### Crystals of space group P2_1/c: screening by volume per atom

The aim is to identify, among 12 crystals of space group P2_1/c, a crystal with a volume per atom within 0.600 Å³ of 16.506 Å³. The volume per atom is obtained with PBEsol in VASP for a single candidate at a time.

As a guide, the table below gives the mean atomic mass, which is known for every candidate:

| candidate | mean atomic mass (u) |
|---|---|
| K2TiCl6 | 38 |
| PbS2O5 | 44 |
| CaBiO3 | 59 |
| SrGa2As2 | 75 |
| SiAs2O7 | 29 |
| TiTe2O6 | 44 |
| BaZrAl2O6 | 38 |
| KSb | 80 |
| La2ZrPbO6 | 67 |
| ScNbO4 | 34 |
| NbRuO4 | 43 |
| RuP4 | 45 |

The selection is guided by a trend found earlier for crystals of space group P2_1/c: those with a higher mean atomic mass tend to have a larger volume per atom.

Starting with NbRuO4, one obtains a volume per atom of 9.999 Å³.

The value lies below the target. The search therefore turns to CaBiO3, whose mean atomic mass of 59 u is higher, and obtains 14.318 Å³.

A straight line through the preceding two results points to a mean atomic mass of about 67 u. The candidate nearest this value is La2ZrPbO6 (67 u), for which 15.908 Å³ is obtained.

This crystal therefore meets the requirement, and the search ends.